Which of these 12 films with (110) faces reaches an ionisation energy of 5.1 eV, within 0.1 eV? Candidates are calculated singly with HSE06@PBE in GPAW. Before these calculations, the crystal structures were relaxed with PBEsol. Start from band gap, known for each candidate from earlier calculations.

```
candidate,crystal structure,film,band gap (eV)
AlN(110),zinc blende,13.9 Å,4.004
SiC(110),zinc blende,"4.6 Å, H-capped",3.705
LuNbO4(110),I4_1/amd,10.1 Å,5.778
Hg5Se2S3(110),–,"10 Å, Se at the surface",1.191
Pb5TeSe4(110),C2/m,8.2 Å,1.361
MgSiAs2(110),I-42d,8.4 Å,1.534
CsSrCl3(110),Cmcm,4.1 Å,5.462
LiZnP(110),–,"8 Å, Li at the surface",2.041
LiGaS2(110),Pna2_1,10.1 Å,2.982
MgSe(110),zinc blende,10.5 Å,3.656
MgCdSe2(110),Pmn2_1,7.6 Å,1.870
SnO2(110),I4_1/amd,4.3 Å,2.831
```

Earlier results for films with (110) faces show that a larger band gap mostly goes with a higher ionisation energy. This guides the choice. Calculating LuNbO4(110) first yields an ionisation energy of 8.7 eV. This is too high, so a crystal with a smaller band gap comes next: Pb5TeSe4(110), with a band gap of 1.361 eV. It gives 4.9 eV. Linear estimate from the last two results: a band gap of about 1.593 eV. The closest remaining candidate is MgSiAs2(110), at 1.534 eV. It gives 5.6 eV. The results so far and the rule guiding the search place the band gap of the wanted crystal between 1.361 eV and 1.534 eV. No untried candidate lies in this range, so the search ends without a match. The closest result was that of Pb5TeSe4(110), at 4.9 eV.